Which of 13 crystals that contain silicon has a maximum zone-centre phonon frequency without LO shift of 337.2 cm⁻¹ within 20.0 cm⁻¹? To answer this, candidates were calculated one after another using PET-MAD-S 1.6 as implemented in UPET 0.3.1. For all candidates, the mean atomic mass is available beforehand, as listed below.

| candidate | mean atomic mass (u) |
|---|---|
| ZrHfSi2S8 (P422) | 48.53 |
| Si10Ge5Pb (P1) | 53.20 |
| ZrTiPt2Si4 (Pm) | 80.20 |
| NbWSi2Ge2 (C2/m) | 79.70 |
| Si9GeSn6 (R3m) | 64.85 |
| ZnSiN2 (P3m1) | 30.37 |
| Ta2SiC (R-3m) | 100.50 |
| TiTaSi2 (R-3m) | 71.25 |
| ZrTiTa2Si2 (Amm2) | 92.86 |
| NbSi4C5 (P3m1) | 26.53 |
| Si6SnC7 (R3m) | 26.52 |
| Si5Ge2SnC4 (P3m1) | 37.70 |
| W2MoSi6 (Fmmm) | 70.24 |

For crystals that contain silicon, earlier calculations indicate that the maximum zone-centre phonon frequency without LO shift is mostly lower where the mean atomic mass is higher. This relation informed the order in which candidates were examined.

Starting with ZrHfSi2S8, the calculated maximum zone-centre phonon frequency without LO shift is 494.2 cm⁻¹. The value lies above the target. The next candidate, Si9GeSn6, has a higher mean atomic mass of 64.85 u and yields 472.9 cm⁻¹. Since the result is too high, a candidate with a higher mean atomic mass was selected, namely NbWSi2Ge2 (79.70 u), which gives 349.0 cm⁻¹. The search thus ends with this crystal, whose value agrees with the target of 337.2 cm⁻¹ within the tolerance.